A crystal with the target elastic constant C33 among crystals that contain aluminium

To find which of 10 crystals that contain aluminium has an elastic constant C33 of 309 GPa within 5 GPa, I calculated the candidates one by one with PET-OMat-S in UPET. For reference, the candidates and their formation energy, known from earlier calculations, are:

| candidate | formation energy (eV/atom) |
|---|---|
| Al2Ni5Cu (I4/mmm) | -0.42 |
| TiAlNiRu (P4mm) | -0.66 |
| Zr3Ta2Al (R32) | 0.06 |
| Al2FeNi5 (I4/mmm) | -0.37 |
| Al2Ga3Sb2As3 (R3m) | -0.25 |
| LaAl7N8 (P4/mmm) | -0.94 |
| Al4CuAu (I422) | -0.17 |
| Mn2Al2GaPb (P4mm) | 0.02 |
| AlPb2 (I4/mmm) | 0.16 |
| AlGa4P5 (R3m) | -0.46 |

Earlier results for crystals that contain aluminium show that those with a higher formation energy mostly have a lower elastic constant C33. I used this to guide the choice of the next candidate.

For the first candidate, Al2Ga3Sb2As3, the calculation gives 112 GPa.

Because this is too low, I picked TiAlNiRu next, with a lower formation energy (-0.66 eV/atom). The calculation yields 309 GPa.

That is within the tolerance of the target, and I stopped the search at this crystal.